NbAlO4 (P2_1/c): finding the pressure that gives a chosen volume per atom

We seek the pressure at which the volume per atom of NbAlO4 (P2_1/c) comes to 9.23 Å³, within 0.02 Å³. Each run is a calculation with PBEsol in SIESTA. The settings open to calculation are 0, 3, 6 and 9 GPa.

The first run, at 0 GPa, gives 9.44 Å³. The current value is too high. Since pressure lowers the volume per atom, the setting should move accordingly. The next run uses 3 GPa. Its value is 9.33 Å³.

The last two runs define a straight line. It meets the target at roughly 5.7 GPa, so the next run is at 6 GPa. The value is 9.22 Å³. The result falls within the tolerance around the target. The search is complete after three runs.